**Determination of the biaxial strain in the (0001) plane required for a target strain normal to the plane in MnB2 (P6/mmm)**

The aim was to identify the biaxial strain in the (0001) plane at which MnB2 (P6/mmm) has a strain normal to the plane of −2.203 %, within 0.200 %. To this end, PBEsol calculations were carried out with Quantum ESPRESSO. No runs are possible at settings other than -3, -1.5, +1.5 and +3 %.

A value of 1.257 % resulted from the initial run at −1.5 %.

The value obtained so far was too high. Since a crystal that is stretched in a plane usually gets thinner across it, the search moved to +1.5 %, which gave −1.067 %.

Linear estimation from the last two runs gives approximately +3.0 %. The calculation was therefore performed at +3 %, the nearest setting available, and gave −2.102 %.

This result agrees with the target within the tolerance, so that no further runs were required.